Candidates are calculated one after another until one has a bulk modulus of 137 GPa, within 8 GPa. The pool holds 13 crystals of space group I-4m2. The method is PBEsol in the unnamed plane-wave code. The following table shows the volume per atom for each candidate. The values come from earlier calculations.

```
candidate    volume per atom (Å³)
TiPtRuSi2                   14.92
MgZn4O5                     11.79
AlCu2Pt                     12.86
GaIn2As2N                   21.58
TiGa2Ag                     15.90
Mg2Zn2CdSe5                 24.95
VWC                         11.62
Mg2Zn2CdS5                  21.57
CoNiCuMo                    11.62
Ga2CuPS2                    18.91
Mg2Zn2CdTe5                 31.27
Ga2CuPSe2                   21.01
CuAg2Sn                     16.82
```

The choice of candidate follows a rule for crystals of space group I-4m2. In earlier results, a larger volume per atom mostly came with a lower bulk modulus.

For GaIn2As2N, the first candidate, the bulk modulus is 78 GPa.

The value is too low. The search moves to a smaller volume per atom. For CuAg2Sn, with 16.82 Å³, the result is 107 GPa.

If the last two results are joined by a straight line, the target corresponds to a volume per atom of roughly 11.90 Å³. Among those not yet calculated, MgZn4O5 (11.79 Å³) is nearest, and the result is 139 GPa.

With this result the search is complete after three runs. This crystal is the answer.